Searching crystals of space group Cm for a given effective electron mass

We are looking among 12 crystals of space group Cm for one with an effective electron mass of 0.32 mₑ, give or take 0.04 mₑ. Each candidate is calculated separately with PBE in CP2K 2026.2. We used structures already relaxed with r2SCAN and did not relax them again. Earlier calculations provide the band gap for every candidate, listed in the following table.

```
candidate	band gap (eV)
AlGaSb4N6	1.0
Al3Sb2As	0.8
Y2HfSiO7	4.7
Y2TiSiO7	4.3
Mg2SiGeSn2O10	2.2
Y2ZrSiO7	4.7
Ge4SnTe4Se	0.5
ZnSiO3	0.9
La3LuO6	3.9
ZrHf2TiO8	2.9
YAlO3	2.2
Ti2SnPb3O9	2.2
```

In earlier results for crystals of space group Cm, the effective electron mass was mostly larger where the band gap was larger. This tells us which candidate to try next.

We start with Al3Sb2As: 0.11 mₑ. The result falls short, so we pick ZnSiO3, whose band gap is larger at 0.9 eV. We get 0.33 mₑ. The search stops with this crystal, since it is the one we were looking for.